This section seeks the share of Se replaced by Te at which PdPt3Se8 (R-3) attains a density of 9.385 g/cm³, to within 0.007 g/cm³, using MACE-MPA-0 as implemented in MACE. Calculations are available only at 0, 37.5, 62.5, 87.5 and 100 %, so the answer can be given only in terms of these settings.

At 87.5 %, the initial run produces 9.404 g/cm³. This is too high, and a single run does not show in which direction the setting should move, so a second run is made at 100 %, giving 9.420 g/cm³. A linear estimate from the two latest runs gives about 73 % for the target, and the nearest available setting, 62.5 %, produces 9.387 g/cm³. This meets the target: at 62.5 % the value is 9.387 g/cm³, reached after three runs in total.